This record addresses the following question: at which thickness of a film with (11-20) faces does the ionisation energy of B2PN (P3m1) reach 4.55 eV, within 0.04 eV? The answer is determined by calculations with PBEsol in GPAW. Calculations are available only at the following settings: 5.8, 7.2, 8.6 and 10.1 Å.

Starting at 7.2 Å, the value obtained is 4.92 eV.

The value is higher than required. A second run, at 10.1 Å, is needed to see which way it changes, and it gives 4.57 eV.

With this result the target of 4.55 eV is met within the tolerance, and the search ends.